Calculations with PBEsol+D3 in GPAW are used to determine the biaxial strain in its plane at which Sb2Se3 (single layer) has an ionisation energy of 5.022 eV, within 0.007 eV. The crystal structures were relaxed beforehand with PBE. Because the runs were restricted to -2, -1, 0, +1 and +2 %, intermediate settings are not considered here.

Starting at -1 %, the calculation returns 5.068 eV.

A second run at -2 % serves to find the direction, as the first value is too high. This run yields 5.021 eV.

In total two runs were needed, as this result falls within the tolerance.

From interpolation between the runs, a value of exactly 5.022 eV is expected at about -1.98 %.